### The strain along [110] under uniaxial stress at which MgMn2S4 (spinel) reaches a given volume per atom

At which strain along [110] under uniaxial stress does the volume per atom of MgMn2S4 (spinel) reach 16.41 Å³, within 0.01 Å³? Calculations with LDA in GPAW answer this. We can run the calculation at -4.5, -3, -1.5 and 0 % only.

Start at 0 %. The result is 16.55 Å³.

So far the value is too high. Since stretching a crystal usually gives it more volume, we move to -1.5 %. The result is 16.49 Å³.

A straight line through the last two runs reaches the target at about -3.5 %. The nearest available setting is -3 %. It gives 16.41 Å³.

16.41 Å³ at -3 % meets the target. Done after three runs.